Search over biaxial strain in the (001) plane for a target lattice thermal conductivity at 300 K in GaAlSb2 (P-4m2)

For GaAlSb2 (P-4m2), we searched for the biaxial strain in the (001) plane at which the lattice thermal conductivity at 300 K equals 32.4 W/(m K) to within 0.2 W/(m K), using PET-OMat-S+D3(BJ) as implemented in UPET 0.3.1. Only the settings 0, +0.75, +1.5 and +2.25 % are accessible in these calculations.

We started at +2.25 %, which gives 29.2 W/(m K). Because the first run was made at an extreme setting and its value came out too low, the search can move in one direction only. With +0.75 %, the result is 31.8 W/(m K). The value approached the target without reaching it, so the next run is further along, at 0 %. This yields 32.3 W/(m K). The result falls within the tolerance, which completes the search after three runs.